Task: among 11 crystals that contain bromine, find one with a maximum zone-centre phonon frequency without LO shift of 87 cm⁻¹ ± 6 cm⁻¹. Each candidate is calculated separately with r2SCAN in the unnamed plane-wave code.

For every candidate, the mean nearest-neighbour distance is already available from previous calculations and is listed below.

<table>
<tr><th>candidate</th><th>mean nearest-neighbour distance (Å)</th></tr>
<tr><td>La5Pb3Br (P6_3/mcm)</td><td>3.30</td></tr>
<tr><td>K4BrCl3 (R-3m)</td><td>3.17</td></tr>
<tr><td>RbBr (rock salt)</td><td>3.46</td></tr>
<tr><td>Na3CuBr4 (P-43m)</td><td>2.61</td></tr>
<tr><td>Li2BrCl (P3m1)</td><td>2.41</td></tr>
<tr><td>Ag2SeBr6 (Fm-3m)</td><td>2.77</td></tr>
<tr><td>LiCuIBr (P3m1)</td><td>2.53</td></tr>
<tr><td>In2Ag2IBr2Cl (P4mm)</td><td>2.86</td></tr>
<tr><td>CuAgBr2 (P3m1)</td><td>2.50</td></tr>
<tr><td>Rb2SiI5Br (I4mm)</td><td>2.91</td></tr>
<tr><td>CsSrBr3 (Pnma)</td><td>3.15</td></tr>
</table>

In earlier results for crystals that contain bromine, mean nearest-neighbour distances and maximum zone-centre phonon frequencies without LO shift mostly move in opposite directions: a larger mean nearest-neighbour distance, a lower maximum zone-centre phonon frequency without LO shift. The selection follows this trend. The calculation for Rb2SiI5Br, the first candidate, yields 309 cm⁻¹. The value exceeds the target, so the next candidate has a larger mean nearest-neighbour distance. RbBr, at 3.46 Å, gives 88 cm⁻¹. This is the crystal that was looked for. Total: two runs.